Search over 14 mercury-doped crystals for a maximum gap near the Fermi level of 1.5 eV, to within 0.1 eV. Calculations: r2SCAN in the unnamed code, one crystal at a time. The candidates and their distances to the site's neighbours, known from earlier runs:

```
candidate	crystal structure	defect	mean distance to neighbours (Å)
ZnMoO4	P2/c	Hg-doped, cell of 24 atoms	2.288
ZnCN2	I-42d	Hg-doped, cell of 48 atoms	2.269
SrTe	rock salt	Hg-doped, cell of 32 atoms	3.237
Cu2AgPS4	I-42m	Hg-doped, cell of 32 atoms	2.660
CdSe	wurtzite	Hg-doped, cell of 36 atoms	2.678
Al2O3	R-3c	Hg-doped, cell of 70 atoms	2.192
InAgO2	R-3m	Hg-doped, cell of 28 atoms	2.342
CdS	wurtzite	Hg-doped, cell of 36 atoms	2.568
CdTe	wurtzite	Hg-doped, cell of 36 atoms	2.849
Li2ZrTeO6	R3	Hg-doped, cell of 40 atoms	2.160
GaInCu2O4	Pmma	Hg-doped, cell of 32 atoms	2.305
ZnS	P6_3mc	Hg-doped, cell of 32 atoms	2.508
AlGaIn2Sb3As	Cm	Hg-doped, cell of 32 atoms	2.739
AlGa2InO6	R3	Hg-doped, cell of 40 atoms	2.230
```

Earlier results for mercury-doped crystals show that those with a larger distance to the site's neighbours mostly have a smaller maximum gap near the Fermi level. Used this to choose the next candidate.

First candidate: Hg-doped Cu2AgPS4, maximum gap near the Fermi level 1.1 eV.

Result below target. Next candidate Hg-doped CdS, whose distance to the site's neighbours of 2.568 Å is smaller. It gives 1.5 eV.

This crystal meets the target of 1.5 eV. Search ended after two runs.